## Which of the crystals that contain lead has the band gap we want

You wanted to know which of the 8 crystals that contain lead has a band gap of 0.536 eV, within 0.060 eV. Since the band gap has to be calculated for one candidate at a time, I ran them one after another with PBEsol in the unnamed code.

From earlier calculations, the formation energy of each candidate is already known, as the table below shows.

| candidate | formation energy (eV/atom) |
|---|---|
| RhPb (P6/mmm) | -0.08 |
| K4MoPbCl12 (R-3m) | -1.40 |
| SiPb (NiAs type) | 0.53 |
| K2PbO3 (Cmcm) | -1.25 |
| Sr2MnPbO6 (P-3m1) | -1.92 |
| Sr3PbO4 (Pm-3m) | -2.38 |
| Zr3SnPb2O9 (P-3m1) | -2.45 |
| BaGe2PbO6 (P4/mmm) | -1.82 |

Among crystals that contain lead, a higher formation energy has mostly gone with a smaller band gap in earlier results, which helped decide which candidate to try. The first candidate was BaGe2PbO6, with a band gap of 0.000 eV. This was too low, which called for a lower formation energy. I chose Zr3SnPb2O9 at -2.45 eV/atom, and the result was 2.158 eV. On a straight line through the previous two points the target falls at a formation energy of about -1.98 eV/atom. Taking the nearest candidate left, Sr2MnPbO6 (-1.92 eV/atom), gave 0.363 eV. Being too low, the result pointed to a crystal with a lower formation energy. That was Sr3PbO4, at -2.38 eV/atom, with a result of 1.472 eV. No match turned up. Based on the rule behind the search and on what we have so far, the formation energy of the crystal we are after ought to lie between -2.38 eV/atom and -1.92 eV/atom. The untried candidates all fall outside that range, so the search stops here, with Sr2MnPbO6 at 0.363 eV as the closest result.